### Searching among crystals that contain tin for a given band gap

This section searches 11 crystals that contain tin for a crystal with a band gap of 3.152 eV, to within 0.100 eV. Each candidate in turn is calculated in SIESTA with AM05. The structures used here are those obtained from a preceding relaxation with PBE.

Each candidate's mean atomic mass is known beforehand and appears in the table below.

```
candidate	mean atomic mass (u)
TiSnTe4 (Imma)	112.83
CdCuSn2O6 (R3)	50.94
CaSnB2O6 (R-3)	27.64
Rb2Sn2O3 (R-3m)	65.19
Si2SnO6 (C222)	30.10
ZnCdSnPb2Se5 (Cm)	110.58
GeSn3C2 (P3m1)	75.46
SnSiO4 (Cmmm)	35.13
Ti3Sn (P6_3/mmc)	65.58
SnBiSbTe4 (I-4m2)	137.12
HfZn2SnO6 (R3)	52.40
```

For crystals that contain tin, earlier results link a higher mean atomic mass to a smaller band gap in most cases. The choice of the next candidate follows this rule.

A first calculation, for ZnCdSnPb2Se5, yields a band gap of 0.466 eV. With the last value too low, SnSiO4 is taken next, as its mean atomic mass (35.13 u) is lower. The calculation yields 1.542 eV. Since the value falls short of the target, the search moves to CaSnB2O6, whose mean atomic mass of 27.64 u is lower. Its result is 3.629 eV. Fitting a straight line to the last two results gives about 29.35 u as the mean atomic mass for the target. With 30.10 u, Si2SnO6 is the nearest candidate left, and it comes out at 3.166 eV. With this result inside the tolerance, the search among the crystals stops here.